## Searching crystals that contain magnesium for a wanted minimum direct gap

Among 9 crystals that contain magnesium, we look for a minimum direct gap of 1.427 eV. A deviation of up to 0.100 eV is accepted. Candidates are calculated one by one with PBE, using CP2K 2026.2.

Here is the volume per atom for each candidate, taken from earlier calculations.

```
candidate  structure  volume per atom (Å³)
Sr2MgWO6       Fm-3m                 12.85
Mg4SiGeO8       C2/m                 10.52
CaMgO2          R-3m                 11.99
MgHf2CdO6         R3                 12.50
MgZnCd2S4       P3m1                 24.13
MgZn5S6         Pmm2                 20.83
KMgP          P4/nmm                 25.89
Mg4Te3Se       P-4m2                 33.23
MgF2            Imma                 19.49
```

In crystals that contain magnesium, volume per atom and minimum direct gap mostly move in opposite directions: a larger volume per atom goes with a smaller minimum direct gap. Earlier results show this, and we use it here.

The first candidate is MgZn5S6. Its minimum direct gap comes out at 2.057 eV.

This is too high. So the next crystal should have a larger volume per atom. We take MgZnCd2S4, with volume per atom 24.13 Å³. It gives 1.457 eV.

So this is the crystal we were looking for.